In this example we search for a value of the shear strain between [11-20] and [1-100]. At that value, the minimum direct gap of GaInP2 (P3m1) should be 1.61 eV, give or take 0.01 eV. We use TASK in GPAW 26.7.0 for every run. Before these calculations, the structures were relaxed. The method used for that step was PBEsol. Only the following settings can be chosen for a run: 0, +1.5, +3 and +4.5 %.

Our starting point is 0 %. There the calculation gives 1.70 eV. The first run sat at one end of the range of settings, and its result came out too high. That leaves settings on one side only. The next run, at +1.5 %, gives 1.65 eV. A linear estimate from the last two runs points to about +2.7 %. We cannot use that exact value. The closest setting is +3 %, and it gives 1.59 eV. We are left with two neighbouring settings, +1.5 % and +3 %. Their results enclose the target, 1.61 eV. Still, neither is close enough. The best we have is +3 %, which gives 1.59 eV. A linear estimate puts the target at about +2.5 %.